Which of the crystals of space group P2/m has the wanted Fermi velocity: work so far

The question is which of 10 crystals of space group P2/m has a Fermi velocity of 3.45 ×10⁵ m/s, within 0.10 ×10⁵ m/s. We calculate the Fermi velocity with PBEsol in VASP, one candidate at a time. Previous calculations supply the mean nearest-neighbour distance of each candidate. They are summarised in the following table.

| candidate | mean nearest-neighbour distance (Å) |
|---|---|
| CoPd2Pt | 2.6880 |
| TiNbMo2 | 2.7013 |
| MnFe2Co | 2.4045 |
| Co2PtRh | 2.4499 |
| ZrTiGe2 | 2.6509 |
| AlNiCu2 | 2.4802 |
| NbRe3 | 2.6593 |
| HfVMo2 | 2.6578 |
| MnFeCo2 | 2.4090 |
| FeNiPdPt | 2.6064 |

Earlier results for crystals of space group P2/m show that those with a larger mean nearest-neighbour distance mostly have a higher Fermi velocity. We use this to guide the choice of candidates.

1. The first candidate is HfVMo2, and its Fermi velocity comes out as 3.91 ×10⁵ m/s.
2. Since the value is too high, we picked FeNiPdPt, which has a smaller mean nearest-neighbour distance of 2.6064 Å. The result is 3.02 ×10⁵ m/s.
3. A linear estimate from the two most recent results gives a mean nearest-neighbour distance of about 2.6312 Å. The nearest remaining crystal is ZrTiGe2, with 2.6509 Å, and it gives 3.50 ×10⁵ m/s.

With this value inside the tolerance, the search is complete and this crystal is the answer.